### Finding the strain along [110] under uniaxial stress that gives PbTe (rock salt) the minimum direct gap we want

This example shows how to search for the strain along [110] under uniaxial stress that brings the minimum direct gap of PbTe (rock salt) to 0.587 eV, within 0.002 eV. Each run is a PBEsol calculation in GPAW. Only the following settings are available for the runs: 0, +1.5, +3 and +4.5 %.

Our first calculation is at 0 %. The result is 0.592 eV. Our first run sat at one end of the range of settings, and the value it gave was too high. The only way forward is towards the other end, so we try +3 % next and obtain 0.556 eV.

Since the target falls between the values at 0 % and +3 %, the next run is at +1.5 %, in between. This gives 0.586 eV. This lies within the tolerance, so the search is finished after three runs.